Matching a wanted transverse speed of sound within crystals that contain iron

Which of 9 crystals that contain iron has a transverse speed of sound of 2.51 km/s, within 0.03 km/s? The transverse speed of sound is calculated with SevenNet-l3i5 in SevenNet, one candidate at a time.

Values of volume per atom for the candidates, taken from earlier calculations:

| candidate | structure | volume per atom (Å³) |
|---|---|---|
| FeSnPb | Ima2 | 20.97 |
| Fe2Ni | I4/mmm | 11.57 |
| AlGaFePd | P4mm | 13.19 |
| Fe2Ni | Cmcm | 11.58 |
| Fe7Pd6Pt | P4/mmm | 14.06 |
| VFe3N | Pm-3m | 10.16 |
| FeRu5Sn6 | C2/m | 19.62 |
| FeNiPdPt | Pmmm | 13.73 |
| FeNiIr2 | P-6m2 | 12.57 |

For crystals that contain iron, earlier results link a larger volume per atom mostly to a lower transverse speed of sound. The search uses this to choose candidates.

The search starts with AlGaFePd, whose transverse speed of sound comes out as 2.63 km/s.

Too high, hence a larger volume per atom. Fe7Pd6Pt, at 14.06 Å³, gives 2.18 km/s.

A straight line through the last two points calls for a volume per atom of about 13.42 Å³. FeNiPdPt, whose volume per atom is 13.73 Å³, comes nearest and gives 2.19 km/s.

Search ended without a match after three runs. From the results and the search rule, the wanted crystal should have a volume per atom between 13.19 Å³ and 13.73 Å³, but no untried candidate falls in that range. Closest result: AlGaFePd, at 2.63 km/s.